Selecting from crystals that contain sulfur a crystal with a wanted basal-plane lattice thermal conductivity at 300 K

Exercise: which of 12 crystals that contain sulfur has a basal-plane lattice thermal conductivity at 300 K of 154 W/(m K), within 2 W/(m K)? The basal-plane lattice thermal conductivity at 300 K is calculated with PBEsol in VASP, one candidate at a time. Start from Debye temperature, known for each candidate from earlier calculations.

```
candidate          elastic Debye temperature (K)
MgZn2Se2S (I-4m2)                          276.0
Mg2Cd2TeS3 (R3m)                           227.9
BeS (wurtzite)                             707.8
YTlS2 (R-3m)                               252.1
Cd3SeS2 (I-4m2)                            204.4
ZnHgS2 (P-4m2)                             230.6
Zn2BeS3 (R3m)                              417.4
Zn2GaCuS4 (I-42m)                          361.9
ZnHgS2 (P6_3mc)                            226.1
CdPb2Te2S (P-3m1)                          179.2
PtS (P4_2/mmc)                             231.2
LiBePS4 (I-4)                              374.3
```

Earlier results for crystals that contain sulfur show that a higher Debye temperature mostly goes with a higher basal-plane lattice thermal conductivity at 300 K. This guides the choice.

The search begins with ZnHgS2 (P-4m2), giving 4 W/(m K). This is too low, so a crystal with a higher Debye temperature comes next: BeS, with a Debye temperature of 707.8 K. It gives 154 W/(m K). The search ends here: this crystal is the one sought, after two runs.